At which thickness of a film with (110) faces does the mean nearest-neighbour distance of ZnTe (zinc blende) come to 2.562 Å within 0.002 Å? This was determined from a series of PET-OMAD-S calculations performed with UPET 0.3.1. Runs are available at 4.3, 8.6, 13 and 17.3 Å and at no other settings.

Starting at 8.6 Å, we obtain 2.587 Å.
This is too high, and since a single run does not indicate which direction to take, a second run was performed at 17.3 Å. It gives 2.605 Å.
This moves away from the target. Going in the opposite direction to 4.3 Å yields 2.561 Å.
As this falls within the tolerance, the search stops, having taken three runs in total.